Reaching a target minimum direct gap for GaIn3Te4 (I422) by adjusting the biaxial strain in the (001) plane

The target is a minimum direct gap of 0.42 eV for GaIn3Te4 (I422). A deviation of up to 0.01 eV is acceptable. We change the biaxial strain in the (001) plane and calculate with r2SCAN in VASP 6.6.1. Only the following settings can be chosen for a run: 0, +1, +2 and +3 %.

Our starting point is +3 %. There the calculation gives 0.49 eV. The first run sat at one end of the range of settings, and its result came out too high. That leaves settings on one side only. The next run, at +2 %, gives 0.46 eV. A linear estimate from the last two runs points to about +0.7 %. We cannot use that exact value. The closest setting is +1 %, and it gives 0.43 eV. We have hit the target within the tolerance. The search is over.

Let us gather all the runs in one place. The table below shows them in the order they were made.

| strain (%) | minimum direct gap (eV) |
|---|---|
| 3 | 0.49 |
| 2 | 0.46 |
| 1 | 0.43 |